Tuning the minimum optical phonon frequency of ZnO (wurtzite) by biaxial strain in the (10-10) plane

Target: a minimum optical phonon frequency of 80.74 cm⁻¹ ± 0.50 cm⁻¹ for ZnO (wurtzite). Parameter varied: biaxial strain in the (10-10) plane. Method: PET-OMAD-S, UPET 0.3.1. The protocol allows calculations at -3, -2, -1 and 0 % and at no intermediate or further settings.

First setting: 0 %. Result: 86.95 cm⁻¹. The first run used an end setting of the range and its result was too high, so only settings on one side remain. The next is -2 %, which gives 80.87 cm⁻¹. This meets the target of 80.74 cm⁻¹ within the tolerance, and the search stops here.